A mean nearest-neighbour distance of 2.061 Å, within 0.030 Å, is sought among 10 crystals of three elements. The mean nearest-neighbour distance of each candidate is obtained separately from a PBE calculation in VASP. The candidates are listed below together with their known mean atomic mass.

| candidate | structure | mean atomic mass (u) |
|---|---|---|
| In2CdTe4 | P1 | 121.8 |
| Ti2Nb4C3 | P-3m1 | 55.9 |
| Ga5As4N | R3m | 66.2 |
| BaSb2O6 | P-31m | 53.0 |
| KZnF3 | cubic perovskite | 32.3 |
| HfWO4 | P2_1 | 71.1 |
| Li2PdH4 | I4/mmm | 17.8 |
| LiZnN | half-Heusler | 28.8 |
| Pt6GeSb | I4mm | 170.6 |
| NbSiC2 | P3m1 | 36.3 |

The choice is guided by earlier results for crystals of three elements, in which the mean atomic mass and the mean nearest-neighbour distance mostly rise together.

The crystal Pt6GeSb comes first, and its mean nearest-neighbour distance turns out to be 2.761 Å. That is too high, so a crystal with a lower mean atomic mass is chosen next: HfWO4, whose mean atomic mass is 71.1 u. It gives 2.069 Å. With this the result falls inside the tolerance, which identifies the crystal that was looked for.